The question here is which of 10 crystals of three elements has a mean nearest-neighbour distance of 2.0180 Å, to within 0.0200 Å. I calculated the mean nearest-neighbour distance of the candidates one after another with r2SCAN, using VASP.

For all candidates the mean atomic mass is available beforehand. I list it in the following table.

```
candidate  structure  mean atomic mass (u)
V10Si3Ge3      P-62m                 50.72
Au3AsSe4       I-42m                122.71
IrMo3O8         P2/m                 50.67
Sc2InNi2      P4/mbm                 64.42
MgTiSe3           Cm                 61.82
SiGe5Sn4         R3m                 86.61
WMoN            P2/m                 97.93
Pt2TeSe       P4/mmm                149.18
BaPd2P2       P4/mmm                 82.42
NaV2O4        spinel                 26.98
```

I chose candidates using a trend seen in earlier results for crystals of three elements: those with a higher mean atomic mass mostly also have a larger mean nearest-neighbour distance.

The first candidate was BaPd2P2, for which I obtained a mean nearest-neighbour distance of 2.6173 Å.

The value exceeds the target. I therefore chose a candidate with a lower mean atomic mass, namely NaV2O4 (26.98 u), and obtained 2.0058 Å.

I find that NaV2O4 satisfies the target with 2.0058 Å, reached after two runs in total.